### Setting the band gap of La2MgSiO6 (R-3) by adjustment of biaxial strain in the (0001) plane

For La2MgSiO6 (R-3), the biaxial strain in the (0001) plane is varied until the calculated band gap equals 5.144 eV within 0.020 eV. All runs use HSE06 in VASP 6.6.1. Only the following settings can be evaluated: -3.6, -2.4, -1.2 and 0 %.

At 0 %, the initial run gives 5.604 eV. The first run used the setting at one end of the available range, and its result was too high. Only settings on one side therefore remain, and the next run uses −2.4 %. It gives 5.322 eV.

The linear estimate based on the last two runs is approximately −3.9 %. The closest setting that can be used is −3.6 %, and it yields 5.134 eV. The result is close enough to the target, and the search stops after three runs.

All runs discussed in the preceding text are summarized in the table below, in order of execution.

| strain (%) | band gap (eV) |
|---|---|
| 0 | 5.604 |
| −2.4 | 5.322 |
| −3.6 | 5.134 |